This search looks for the pressure that brings the lattice parameter c of Cs2Se (P6_3/mmc) to 7.87 Å, to within 0.03 Å, using PBE in VASP. Runs are available at 0, 0.5, 1 and 2 GPa and at no other settings.

To begin with, a run at 0 GPa gives 8.23 Å. It is known that pressure usually shortens the lattice parameters. Since the value found so far is too high, the search shifts accordingly to 1 GPa, where the result is 7.89 Å. This is within the tolerance of the target value, so no further runs are needed.